Here we're looking for the biaxial strain in the (100) plane that gives InS (Pnnm) a minimum direct gap of 2.598 eV, within 0.030 eV. The calculations are done with GLLB-SC in GPAW. The geometries come from an earlier relaxation with PBE. We can only run it at 0, +1.2, +2.4 and +3.6 %, so those are the settings to pick from.

Starting at +2.4 %, we get 2.411 eV. The value is below the target, but one run doesn't tell us which way to move. At 0 % we get 2.800 eV. A linear estimate based on the last two runs says about +1.2 %. The nearest setting we have is +1.2 %, giving 2.589 eV. So we're within the tolerance, and that ends the search.